### Finding a crystal with a chosen minimum direct gap among crystals of space group Cm

In this example we had 9 crystals of space group Cm and wanted to find one with a minimum direct gap of 1.3 eV, within 0.1 eV. We calculated the minimum direct gap with LDA in CP2K, one candidate at a time. Before these calculations, the crystal structures had been relaxed with r2SCAN.

Before starting, we collected the known mean atomic mass of each candidate in a table.

```
candidate     mean atomic mass (u)
ScGaN2                       35.67
Al2GaInSbAs3                 73.13
CaVAsO6                      29.10
Al4SbAs3                     56.81
Al6As5P                      47.29
ScInN2                       46.95
MgHg7O8                      97.28
Al3Ga2InN6                   34.94
ScAlN2                       24.99
```

We used a trend seen in earlier results for crystals of space group Cm: those with a higher mean atomic mass mostly had a smaller minimum direct gap. This guided which candidate we picked. The first candidate was Al3Ga2InN6, and its minimum direct gap came out as 2.1 eV. Too high. We moved to a crystal with a higher mean atomic mass and chose Al4SbAs3, at 56.81 u. Its result was 1.0 eV. Using a linear estimate from the last two results, we expected the target at a mean atomic mass of about 50.85 u. Among the remaining candidates, Al6As5P was nearest, at 47.29 u. It gave 1.8 eV. This search did not find a crystal, and it is worth seeing why it stopped. The results so far, read through the search rule, placed the wanted mean atomic mass between 47.29 u and 56.81 u, and no untried candidate lay in that range. The closest one was Al4SbAs3, with 1.0 eV. In total the search took three runs.